**Finding the share of B replaced by Al at which BP (zinc blende) reaches a target longitudinal speed of sound**

At which share of B replaced by Al the longitudinal speed of sound of BP (zinc blende) comes to 10.462 km/s, within 0.300 km/s, is settled here by calculations with PBEsol in GPAW 26.7.0. Only the settings 0, 25, 50, 75 and 100 % were available for the runs.

A first run is made at 75 % and gives 8.446 km/s. One run does not reveal in which direction a higher value lies, so a second run is made at 50 %. The result is 9.035 km/s. Moving on in the same direction, the next run is at 0 % and gives 11.364 km/s. The last two runs, joined by a straight line, place the target at about 19 %. At 25 %, the nearest setting to that, the result is 9.899 km/s. Between the neighbouring settings 0 % and 25 %, the results bracket the target of 10.462 km/s without either falling inside the tolerance. The search therefore finds no suitable setting. Closest is 25 %, which gives 9.899 km/s, and a straight line between the two results meets the target at about 15 %.